This search runs through 13 crystals that contain boron one by one. It stops at a volume per atom of 9.7 Å³, within 0.6 Å³. All calculations use PBE in VASP.

The mean atomic mass of all candidates is already at hand:

| candidate | mean atomic mass (u) |
|---|---|
| B5P (F-43m) | 14.2 |
| Re2B (Pnnm) | 127.7 |
| B5C (P6/mmm) | 11.0 |
| W3B (Fm-3m) | 140.6 |
| Sr2BN (P-3m1) | 50.0 |
| B6I (P-3m1) | 27.4 |
| ZrNb2B4 (Immm) | 45.8 |
| Al3B2Sb (P6mm) | 37.4 |
| B4Bi3P (I-42m) | 87.6 |
| Si2B3 (Cmcm) | 17.7 |
| CrB3 (I4/mmm) | 21.1 |
| ZrAl3B3N (P1) | 27.3 |
| Pd4B (Im-3m) | 87.3 |

Among crystals that contain boron, a higher mean atomic mass mostly goes with a larger volume per atom. Earlier results show this. The choice of candidate follows it. B5P is calculated first. It gives 7.3 Å³. That is too low. The next candidate has a higher mean atomic mass: Al3B2Sb, at 37.4 u. It gives 21.8 Å³. Linear estimate for the mean atomic mass: about 18.0 u. Nearest remaining candidate: Si2B3, at 17.7 u. Result: 9.6 Å³. This crystal fits the requirement. No further candidates are needed.